**Selecting from films with (111) faces by surface energy**

The question is which of 12 films with (111) faces has a surface energy of 0.83 J/m² within 0.07 J/m². To answer it, we calculate the surface energy with PET-OMat-S in UPET 0.3.1, taking the candidates one by one. Before starting, we list the mean nearest-neighbour distance of each candidate, which is known from earlier calculations.

```
candidate     crystal structure    film  mean nearest-neighbour distance (Å)
TiZn3(111)           Cu3Au type   8.9 Å                               2.6660
Cs2SnI6(111)              Fm-3m  13.9 Å                               3.1821
Al3Cu(111)           Cu3Au type   6.8 Å                               2.6975
FeNi3(111)           Cu3Au type   4.1 Å                               2.4245
Ba(111)                     fcc   3.6 Å                               4.5216
GaNi3(111)           Cu3Au type   4.1 Å                               2.4607
FeCo3(111)           Cu3Au type   8.0 Å                               2.4643
Al3Co(111)           Cu3Au type   8.7 Å                               2.5632
Ti3Ag(111)           Cu3Au type   4.7 Å                               2.7572
Fe3Pt(111)           Cu3Au type   4.2 Å                               2.5433
Fe(111)                     bcc   8.9 Å                               2.3895
YPb3(111)            Cu3Au type   8.5 Å                               3.2801
```

Since earlier results for films with (111) faces mostly pair a larger mean nearest-neighbour distance with a lower surface energy, we can use the mean nearest-neighbour distance to steer the search among these candidates.

We start with Cs2SnI6(111), whose surface energy comes out as 0.02 J/m². As the last result is too low, we pick Al3Co(111), whose mean nearest-neighbour distance of 2.5632 Å is smaller, and find 0.86 J/m². The search ends with Al3Co(111), whose value of 0.86 J/m² meets the target after two runs.